## Tuning the mean nearest-neighbour distance of Al3GaInP5 (Imm2) by biaxial strain in the (010) plane

Here we look for the biaxial strain in the (010) plane at which the mean nearest-neighbour distance of Al3GaInP5 (Imm2) equals 2.415 Å, within 0.003 Å, based on PET-OMat-S calculations in UPET. Runs are available only at the following settings: -2.4, -1.2, 0, +1.2 and +2.4 %.

A first run at 0 % yields 2.407 Å.

Going to +1.2 % is the natural next step, because the value is too low and stretching a crystal usually moves its atoms apart. The run at +1.2 % gives 2.417 Å.

That is within the tolerance, so the search ends here.

To hit 2.415 Å exactly, interpolation between the runs gives a setting of about +0.96 %.